The question is which isotropic strain brings the pressure of Ag (fcc) to -5.3 GPa, within 0.1 GPa. It is answered with PBE in the unnamed code. Values are available at -0.58, -0.55, +0.23, +2.32 and +2.64 %. Other settings have no entries.

The first run, at +2.32 %, gives -5.1 GPa. Because compressing the lattice raises the pressure, a value that is too high calls for a move to +2.64 %. The run with +2.64 % gives -5.7 GPa. No setting meets the target. +2.32 % and +2.64 % are neighbours, and the target of -5.3 GPa lies between their results. Neither result is within the tolerance. The closest is +2.32 %, with -5.1 GPa. A straight line between the two results reaches -5.3 GPa at about +2.427 %.